The aim of this numerical experiment is to find, among 13 crystals that contain oxygen, one whose shear modulus is 67.66 GPa within 2.00 GPa. The shear modulus is calculated with SevenNet-0+D3(BJ) in SevenNet, one candidate at a time. For each candidate, the formation energy is already known from previous calculations, as the table shows.

```
candidate           formation energy (eV/atom)
Ga2O3 (C2/m)                           -1.9573
BaSrTiSnO6 (Pmmm)                      -2.7997
NaLiTa2O6 (R3)                         -2.7471
ZrSiN2O (Cc)                           -1.8143
Ta5NbO15 (P1)                          -2.7630
Li2SiGeO5 (Cc)                         -2.3218
Sc2ZnSiO6 (P2_1/c)                     -2.9242
Sc2AsPO8 (I-4m2)                       -2.6708
Cd4SiSnO8 (F-43m)                      -1.5524
Y2ScAlO6 (C2/m)                        -3.5095
SnSiO4 (F-43m)                         -2.0250
LaBiI2O2 (P4mm)                        -2.1183
MgZrTiO5 (Cmc2_1)                      -3.1272
```

In earlier results for crystals that contain oxygen, those with a higher formation energy have mostly shown a lower shear modulus, and the selection of candidates relies on this. The first candidate is Sc2ZnSiO6, for which the shear modulus comes out as 71.69 GPa. To bring the value down toward the target, a crystal with a higher formation energy is chosen next: BaSrTiSnO6, at -2.7997 eV/atom, which gives 92.44 GPa. Against the expectation, the value for BaSrTiSnO6 lies further from the target, which shows that the formation energy does not determine the outcome by itself. We proceed with the search. Since the result lies above the target, we turn to a crystal with a higher formation energy, namely LaBiI2O2 at -2.1183 eV/atom. It gives 17.76 GPa. From the last two results on a straight line, the target lies at about -2.5736 eV/atom in formation energy. The run on Sc2AsPO8 (-2.6708 eV/atom) gives 67.29 GPa. With this value inside the tolerance, the crystal sought has been found, and the search ends after four runs.